We have 11 crystals that contain palladium and want one whose elastic constant C33 is 132 GPa, give or take 6 GPa. We calculate the elastic constant C33 for one candidate after another with PET-OMat-S in UPET.

Earlier calculations tell us the formation energy of all the candidates. Let us write them down.

| candidate | formation energy (eV/atom) |
|---|---|
| BaPd2Sb2 (P4/mmm) | −0.691 |
| InAu3Pd (P3m1) | −0.116 |
| NiPd (WC type) | 0.084 |
| MnFe3Co2Pd2 (P4mm) | −0.049 |
| Mn2CoPdSb2 (R3m) | −0.180 |
| Pd6Si2Ge (P-62m) | −0.616 |
| Mn2CoPd (P4/mmm) | −0.101 |
| NiPd5 (P-3m1) | 0.013 |
| MnCoNi3Pd3 (P4mm) | −0.040 |
| MnNi4Pd2Pt (P4mm) | −0.081 |
| PdWSi (I4mm) | −0.015 |

We lean on a trend from earlier results. In crystals that contain palladium, the ones with a higher formation energy mostly show a higher elastic constant C33, and that tells us where to look.

1. The first candidate is PdWSi, which gives 266 GPa.
2. Too high. We move to a lower formation energy and take Pd6Si2Ge, whose formation energy is −0.616 eV/atom. It gives 161 GPa.
3. That lands too high. We choose BaPd2Sb2, which has a lower formation energy of −0.691 eV/atom, and get 74 GPa.

The target is 132 GPa, and the results plus the guiding rule place the wanted formation energy somewhere between −0.691 eV/atom and −0.616 eV/atom. When we check the candidates we have not run yet, none of them has a formation energy in that band. The search therefore ends here, with Pd6Si2Ge closest at 161 GPa.